Target: a band gap of 2.419 eV within 0.100 eV, among 16 films that contain barium. Each candidate was calculated individually with PBEsol using VASP. For each candidate, the mean nearest-neighbour distance is available from earlier calculations and is given in the following table.

```
candidate         crystal structure                    film  mean nearest-neighbour distance (Å)
BaNi2As2(100)                I4/mmm                   6.1 Å                               2.4900
Ba2PbO4(001)                 I4/mmm                   6.6 Å                               2.3530
BaSnS2(010)                  P2_1/c                  12.0 Å                               2.6838
BaSrTiSnO6(100)                 I-4                  11.3 Å                               2.0596
Ba3Al8In4(100)                    –  7 Å, Al at the surface                               2.9785
RbBa2PCl2(11-20)              P-6m2                   4.5 Å                               3.0367
BaPb(100)                      Cmcm                   7.9 Å                               3.3154
BaO(001)                  rock salt                   8.4 Å                               2.6839
BaSrI2F2(11-20)                R-3m                   6.4 Å                               2.8322
BaLu2Zr(11-20)                P-6m2                   5.2 Å                               3.2397
Ba2ZnO3(001)                   C2/c                  18.7 Å                               2.1703
BaCdSbF(100)                 P4/nmm                   6.8 Å                               2.6724
BaZnO2(10-10)                P3_121                   6.8 Å                               2.0572
BaSrHfTiO6(100)                 I-4                  11.4 Å                               2.0556
BaRh2As2(101)                I4/mmm                   3.8 Å                               2.5387
Rb2BaZn6Sn6(100)                  –  7 Å, Rb at the surface                               2.8771
```

The choice of candidates relied on earlier results for films that contain barium, in which the band gap is mostly smaller where the mean nearest-neighbour distance is larger. Starting with BaSnS2(010), the band gap comes out as 1.720 eV. This is below the target, so a crystal with a smaller mean nearest-neighbour distance was chosen next: BaNi2As2(100), whose mean nearest-neighbour distance is 2.4900 Å. It gives 0.000 eV. Against the rule of thumb, BaNi2As2(100) lies further from the target. Other factors than the mean nearest-neighbour distance evidently matter. The search continues. To raise the result, a candidate with a smaller mean nearest-neighbour distance was selected: BaSrHfTiO6(100), with 2.0556 Å. It gives 2.841 eV. Connecting the last two results by a straight line gives a mean nearest-neighbour distance of about 2.1201 Å for the target. The next candidate, Ba2ZnO3(001) (2.1703 Å), gives 2.465 eV. With this result within the tolerance, the search is complete. It required four runs.